Goal of this search: a band gap of 1.205 eV for RbNaO (P4/nmm), with a tolerance of 0.040 eV. The setting varied is pressure. Calculations use LDA in GPAW. Structure relaxation was done separately, with PBEsol. For this search, the available settings are 0, 1.5, 3 and 6 GPa. Values in between cannot be calculated.

The search begins at 0 GPa, with a result of 0.796 eV. At the end of the range, the first run gave a value that is too low. That leaves settings on one side only. Next is 1.5 GPa, which gives 1.029 eV. A straight line through the last two runs reaches the target near 2.6 GPa. The closest available setting is 3 GPa. It gives 1.227 eV. The result matches 1.205 eV within the tolerance. We stop here.

For reference, every run is listed below in sequence.

| pressure (GPa) | band gap (eV) |
|---|---|
| 0 | 0.796 |
| 1.5 | 1.029 |
| 3 | 1.227 |